To find out which biaxial strain in the (0001) plane brought the volume per atom of Ti2CN (R-3m) to 10.21 Å³ (within 0.02 Å³), I did a series of calculations in SIESTA 5.4.2 with PBE. I was limited to runs at 0, +1, +2 and +3 %, so no intermediate settings were tried.

The first run, at 0 %, gave 9.92 Å³. The result so far was too low, and stretching a crystal usually gives it more volume. That pointed to +1 % as the next setting, which gave 10.06 Å³.

The last two runs, joined by a straight line, pointed to about +2.1 %. The closest setting I could use was +2 %, and it gave 10.21 Å³. Since that was close enough to 10.21 Å³, no further runs were needed.